Which of 10 films that contain selenium has an ionisation energy of 6.84 eV, within 0.06 eV? To find out, we calculate the ionisation energy of one candidate after another with r2SCAN in the unnamed code. Earlier calculations provide the mean nearest-neighbour distance for every candidate, as summarised below.

```
candidate          crystal structure    film  mean nearest-neighbour distance (Å)
BaSe(110)                  rock salt   9.3 Å                                 3.17
GaCdSbSe(11-20)                  R3m  19.4 Å                                 2.55
MgZnSe2(11-20)                  P3m1   8.3 Å                                 2.44
Cd5TeSeS3(11-20)                 R3m   8.5 Å                                 2.54
ZnGaAgSe3(010)                    Cm   6.0 Å                                 2.41
Ag2SeO4(001)                    Fddd   6.3 Å                                 1.87
ZnCdSeS(11-20)                   R3m  10.0 Å                                 2.43
Zn2CdSe3(10-10)               P6_3mc   3.5 Å                                 2.41
Sc2Ge2Te4Se(010)                  Cm   8.6 Å                                 2.70
GeSn4Te4Se(11-20)                R3m   8.7 Å                                 2.85
```

In earlier results for films that contain selenium, crystals with a larger mean nearest-neighbour distance were mostly found to have a lower ionisation energy. This is taken into account when selecting the next candidate.

1. For Cd5TeSeS3(11-20), the first crystal calculated, the result is 5.90 eV.
2. To bring the value up, we go to a smaller mean nearest-neighbour distance. The candidate ZnGaAgSe3(010), at 2.41 Å, gives 5.85 eV.
3. The result for ZnGaAgSe3(010) moved away from the target, against the rule of thumb. The mean nearest-neighbour distance is evidently not all that counts, and the search continues. Since the value is too low, the next candidate is Ag2SeO4(001), with a smaller mean nearest-neighbour distance of 1.87 Å. Its result is 6.86 eV.

This crystal is the one sought, and the search ends with three runs in total.